## Crystals that contain tantalum: search for a given formation energy

The question was which of 10 crystals that contain tantalum has a formation energy of -3.31 eV/atom, within 0.09 eV/atom. We calculated the formation energy for one candidate at a time with SevenNet-0 in SevenNet.

The table below lists the mean nearest-neighbour distance of each candidate, taken from earlier calculations.

```
candidate	structure	mean nearest-neighbour distance (Å)
Li2Ta2PbO7	I4/mmm	2.06
ZrHfTaN3	P3m1	2.24
YTaO4	P2/c	1.99
TaC	NiAs type	2.28
KLiTa2O6	Amm2	2.03
KNaTaNbO6	Pmmm	2.17
TaCo6Mo	P4/mmm	2.55
KLiTa2O6	C2	2.06
Ta2PdO6	P4_2/mnm	2.02
TaNbC	R3m	2.19
```

For crystals that contain tantalum, earlier results indicated that the formation energy is mostly higher where the mean nearest-neighbour distance is larger. The choice was guided by this. The search began with Li2Ta2PbO7. Its formation energy was -2.48 eV/atom. This was too high, so a crystal with a smaller mean nearest-neighbour distance came next: YTaO4, whose mean nearest-neighbour distance is 1.99 Å. It gave -3.30 eV/atom. So this was the crystal in question, found after two runs.